We look for the strain along [0001] under uniaxial stress that brings the mean nearest-neighbour distance of Si3Ge3N8 (R3) to 1.7684 Å, within 0.0007 Å, calculating each setting with r2SCAN in VASP. Only the settings -3, -1.5, 0, +1.5 and +3 % are available, so the search is limited to these values.

We start at 0 % and get 1.7612 Å. Our value is too low, and stretching a crystal usually moves its atoms apart. The search therefore moves to +3 %, where we get 1.7679 Å. That is within the tolerance, and the search ends after two runs.